Determination of the biaxial strain in the (001) plane at which Ni3PtSi3Ge (Pm) attains a specified density

Calculations with PBE, carried out in SIESTA, were used to determine the biaxial strain in the (001) plane at which the density of Ni3PtSi3Ge (Pm) equals 8.106 g/cm³ within 0.005 g/cm³. Results exist for the settings 0, +0.5, +1 and +1.5 % only. Intermediate settings were not computed.

The run at 0 %, the first of the series, gives 8.142 g/cm³. As stretching a crystal usually lowers its density, and the value obtained so far was too high, the search continued with +1 %. The result was 8.072 g/cm³.

From the last two points, a linear estimate puts the target at roughly +0.51 %. The nearest setting is +0.5 %, where the result is 8.104 g/cm³. This is within the tolerance, and the search ends here.